Which of 11 crystals that contain hydrogen has a minimum direct gap of 4.77 eV, within 0.10 eV? Candidates are calculated one after another with r2SCAN+D3(BJ) in GPAW 26.7.0.

The table lists the volume per atom for each candidate, known from earlier calculations.

| candidate | structure | volume per atom (Å³) |
|---|---|---|
| PbH9C3I | P2_1/m | 12.86 |
| CsH | rock salt | 31.40 |
| LiH | rock salt | 7.80 |
| ZnCdB4H16 | Cmm2 | 8.42 |
| RbH | rock salt | 25.99 |
| LiHF2 | R-3m | 8.31 |
| CsMgBiH6 | P3m1 | 19.15 |
| HBr | P6_3/mmc | 17.35 |
| AlHO2 | Cmc2_1 | 7.94 |
| ScHO2 | Cmc2_1 | 10.45 |
| K2CdH2Br2 | P4/mmm | 24.83 |

Among crystals that contain hydrogen, a larger volume per atom has mostly gone with a smaller minimum direct gap in earlier results, and the search uses this to choose. AlHO2 comes first. Its minimum direct gap is 6.25 eV. Too high a value calls for a larger volume per atom. The candidate PbH9C3I, with 12.86 Å³, is calculated next and gives 3.65 eV. Joining the two latest results by a straight line points to a volume per atom of roughly 10.74 Å³. ScHO2 (Cmc2_1), with 10.45 Å³, is nearest among those left and yields 5.03 eV. Results so far, together with the search rule, put the volume per atom of the sought crystal between 10.45 Å³ and 12.86 Å³. Among the untried candidates, none lies in this range, so the search stops here after three runs. The closest value, 5.03 eV, was that of ScHO2 (Cmc2_1).